**Search among crystals of three elements for a specified maximum zone-centre phonon frequency without LO shift**

Among 13 crystals of three elements, the one with a maximum zone-centre phonon frequency without LO shift of 768.87 cm⁻¹, within 30.00 cm⁻¹, was sought. The maximum zone-centre phonon frequency without LO shift was calculated for one candidate at a time with PET-MAD-S 1.6 in UPET 0.3.1.

The volume per atom of each candidate, as known from earlier calculations, is listed in the following table.

| candidate | volume per atom (Å³) |
|---|---|
| Ge3Sn3N8 (R-3m) | 11.53 |
| ZrPdSi2 (Pmc2_1) | 16.40 |
| TaNbTe8 (P422) | 30.35 |
| K6I3N (Fm-3m) | 43.29 |
| Ta2WN3 (P-62m) | 11.21 |
| In7CCl12 (R-3) | 26.06 |
| Ti2CO2 (I-4m2) | 12.66 |
| Cu3SbS4 (I-42m) | 19.37 |
| Sc3GaC (Pm-3m) | 17.70 |
| InCu4Ge (P-6m2) | 14.06 |
| Y2In3N5 (Immm) | 13.44 |
| ScNbH2 (Pmmm) | 11.63 |
| CuAg5Bi2 (Pmm2) | 19.91 |

Earlier results for crystals of three elements show that those with a larger volume per atom mostly have a lower maximum zone-centre phonon frequency without LO shift. This relation was used to guide the choice of candidates.

1. The calculation for InCu4Ge, taken first, gave 233.18 cm⁻¹.
2. This result is too low, so a candidate with a smaller volume per atom was taken next: Ta2WN3, with a volume per atom of 11.21 Å³. It gave 758.37 cm⁻¹.

The result matches the target of 768.87 cm⁻¹, and the search among the crystals was ended.